What biaxial strain in the (001) plane brings the band gap of Ba2TiSnO6 (P4/mmm) to 1.027 eV? We accept anything within 0.030 eV and find it with PBEsol+U calculations in SIESTA 5.4.2. The crystal structures were relaxed beforehand with PBE, and these calculations start from those structures. The settings we can run are 0, +1.5, +3 and +4.5 %, and those are the only ones available to us.

A first run at 0 % gives 1.414 eV. Since the first run sat at one end of the range and its value was already too high, there is only one direction left to go. So we move to +1.5 %, which gives 1.261 eV. We moved in the right direction but fell short. The next run is further on, at +4.5 %, and gives 0.930 eV. Putting a straight line through the last two results puts the target at roughly +3.6 %. The closest setting is +3 %, and there we get 1.092 eV. The target lies between the results for +3 % and +4.5 %, which are neighbouring settings, but neither result is within the tolerance. The closest is +3 %, with 1.092 eV. A straight line between the two results reaches 1.027 eV at about +3.6 %.